Finding the thickness of a film with (110) faces at which Ti (fcc) reaches a target mean nearest-neighbour distance

For Ti (fcc), the thickness of a film with (110) faces is varied until the mean nearest-neighbour distance comes to 2.8242 Å, within 0.0070 Å. The calculations use MACE-MPA-0 in MACE. The choice of setting is restricted to 5.7, 8.6, 11.5 and 14.3 Å.

Run 1, at 5.7 Å: 2.6869 Å. Too low at the extreme setting, so the next run moves inward. At 8.6 Å the result is 2.7790 Å.

The direction was right, but the step was too short. Continuing to 11.5 Å gives 2.8003 Å. The change was in the right direction but too small. A run further on, at 14.3 Å, yields 2.8213 Å. This is within the tolerance, and the search ends after four runs.